To identify, among 11 sulfur-doped crystals that contain arsenic, a crystal with a substitution energy of -1.126 eV to within 0.030 eV, PET-OMat-S calculations in UPET are carried out for one candidate after another. From earlier work, the change in volume per atom is available for each of the candidates, and is collected in the following table.

<table>
<tr><th>candidate</th><th>crystal structure</th><th>defect</th><th>change in volume (%)</th></tr>
<tr><td>CdSiAs2</td><td>I-42d</td><td>S-doped, cell of 32 atoms</td><td>-0.177</td></tr>
<tr><td>Nb4AsP3</td><td>Cc</td><td>S-doped, cell of 32 atoms</td><td>-0.237</td></tr>
<tr><td>GaInSbAs</td><td>R3m</td><td>S-doped, cell of 28 atoms</td><td>-2.073</td></tr>
<tr><td>Na2Re2AsP</td><td>P4mm</td><td>S-doped, +3% biaxial strain in the (001) plane, cell of 24 atoms</td><td>-0.085</td></tr>
<tr><td>B3AsP2</td><td>Imm2</td><td>S-doped, cell of 30 atoms</td><td>-1.300</td></tr>
<tr><td>Al7As5P2</td><td>R3m</td><td>S-doped, cell of 42 atoms</td><td>-0.606</td></tr>
<tr><td>Ga3BAs4</td><td>P-43m</td><td>S-doped, cell of 32 atoms</td><td>-0.165</td></tr>
<tr><td>Al4GaAs5</td><td>R3m</td><td>S-doped, cell of 30 atoms</td><td>-0.601</td></tr>
<tr><td>Ga6In2Sb3As5</td><td>P3m1</td><td>S-doped, cell of 48 atoms</td><td>0.289</td></tr>
<tr><td>Ga2AsP</td><td>P3m1</td><td>S-doped, cell of 36 atoms</td><td>0.474</td></tr>
<tr><td>B6AsP5</td><td>Cm</td><td>S-doped, cell of 36 atoms</td><td>-0.134</td></tr>
</table>

In earlier results for sulfur-doped crystals that contain arsenic, the changes in volume per atom and substitution energies have mostly risen together, a larger change in volume per atom usually meaning a higher substitution energy. The selection follows this pattern.

For S-doped Ga6In2Sb3As5, the first crystal calculated, the substitution energy is -0.076 eV.

Being too high, the result points towards a smaller change in volume per atom. The choice falls on S-doped B3AsP2 (-1.300 %), which gives 0.468 eV.

With S-doped B3AsP2, the value has moved in the wrong direction, so factors other than the change in volume per atom must play a part. The search goes on. To lower the result, a candidate with a smaller change in volume per atom is needed, and S-doped GaInSbAs (-2.073 %) is calculated next, giving -1.108 eV.

As the value lies within the tolerance of the target, this crystal is the one sought, found after three runs.